Choosing the pressure that gives VGaPb2O6 (P4/mmm) a wanted density

The question is at which pressure the density of VGaPb2O6 (P4/mmm) reaches 9.187 g/cm³, within 0.040 g/cm³. Calculations with PBE in Quantum ESPRESSO answer it. Calculations are available only at 0, 4, 8 and 12 GPa.

The search starts at 0 GPa. The result is 8.679 g/cm³. The current value is too low. From physics, pressure raises the density. The search therefore moves to 8 GPa. This run gives 9.085 g/cm³.

The value moved toward the target without reaching it. The search continues in the same direction at 12 GPa. It yields 9.265 g/cm³. The search ends without a match. The target 9.187 g/cm³ falls between the results of the neighbouring settings 8 GPa and 12 GPa. Neither lies within the tolerance. The best of the two is 12 GPa, at 9.265 g/cm³. Interpolating linearly, the target would be reached near 10.3 GPa.